A search of crystals that contain indium for a chosen formation energy

Which of 12 crystals that contain indium comes to a formation energy of -1.066 eV/atom, give or take 0.040 eV/atom? To find out, PET-OMAD-S calculations in UPET are run for one candidate at a time.

Earlier calculations give the volume per atom of each candidate, as listed in the table below.

```
candidate          volume per atom (Å³)
YSc3InN5 (I4mm)                  12.124
AlGa2InP4 (P-42m)                21.443
AlGaIn2Sb4 (P3m1)                31.627
InSbTe2Se (Imm2)                 28.378
AlIn5Sb4P2 (P3m1)                30.348
Al2GaInN4 (Cm)                   11.900
GaIn3P4 (I422)                   19.353
YSc2In2N5 (Amm2)                 12.422
Al3InSb4 (R3m)                   30.395
GaIn3As2P2 (Pmm2)                25.357
RbInS2 (I-42d)                   29.678
AlIn2BN4 (Pm)                    11.725
```

The choice is guided by earlier results for crystals that contain indium, in which the volume per atom and the formation energy mostly rise together.

1. First to be calculated is Al3InSb4, which comes out at -0.097 eV/atom.
2. That is too high, so a crystal with a smaller volume per atom is chosen next: YSc3InN5, whose volume per atom is 12.124 Å³. It gives -1.539 eV/atom.
3. A linear estimate through the previous two points places the target at a volume per atom near 18.117 Å³. Of the untried candidates, GaIn3P4 with 19.353 Å³ lies closest and comes out at 0.239 eV/atom.
4. The last two results, taken on a straight line, point to a volume per atom of about 14.047 Å³, so YSc2In2N5 is chosen, whose volume per atom of 12.422 Å³ is closest among those left. It gives -1.084 eV/atom.

With this the result falls inside the tolerance, which identifies the crystal that was looked for.